**Search over pressure for a target maximum zone-centre phonon frequency without LO shift in ScS (rock salt)**

For ScS (rock salt), the pressure is adjusted until the maximum zone-centre phonon frequency without LO shift comes to 347.6 cm⁻¹, within 2.0 cm⁻¹. The maximum zone-centre phonon frequency without LO shift is calculated with PBEsol in ABINIT 10.8.3. Runs are available only at 0, 2, 4 and 8 GPa.

The first setting is 0 GPa. It gives 326.2 cm⁻¹.

The starting setting was the most extreme one available. Its value fell short of the target. Settings on the far side do not exist, so the search moved the other way. With 2 GPa, the value is 337.6 cm⁻¹.

A straight line through the last two results meets the target near 3.8 GPa. The run at 4 GPa gives 348.2 cm⁻¹.

The search finished after three runs. The last result is within the tolerance.

All runs are listed below in the order they were made.

| pressure (GPa) | max. phonon at Γ, no LO shift (cm⁻¹) |
|---|---|
| 0 | 326.2 |
| 2 | 337.6 |
| 4 | 348.2 |